Among 14 crystals of space group P4mm, we look for a crystal whose shear modulus equals 158.0 GPa within 5.0 GPa. Each candidate is calculated in turn with PET-OMat-S in UPET.

The following table gives the mean nearest-neighbour distance of each candidate as obtained in earlier calculations.

\begin{tabular}{lr}
\hline
candidate & mean nearest-neighbour distance (Å) \\
\hline
TaAlCoNi & 2.5168 \\
Fe2CoNi2Pt5 & 2.6589 \\
Hf2Ge2PI & 2.7511 \\
ZrInFeAu & 2.8392 \\
TiCoCu2 & 2.4838 \\
VCr2WN2 & 2.0196 \\
TaCr2WN2 & 2.0819 \\
Nb2CrWN2 & 2.1309 \\
Ba2Pd4As3P & 2.7099 \\
Ti4CoNiCu2 & 2.5432 \\
CrFeNiPt & 2.5497 \\
FeCo2Pd & 2.5006 \\
Mn3Cu3Sn2 & 2.7217 \\
HfV2WN2 & 2.1199 \\
\hline
\end{tabular}

We rely on earlier results for crystals of space group P4mm, in which a larger mean nearest-neighbour distance mostly accompanies a lower shear modulus, to select among the candidates.

1. The search begins with Nb2CrWN2, which yields 139.9 GPa.
2. This is too low, so we turn to a crystal with a smaller mean nearest-neighbour distance: VCr2WN2, with 2.0196 Å, gives 155.3 GPa.

This crystal therefore matches the target of 158.0 GPa, and the search stops after two runs.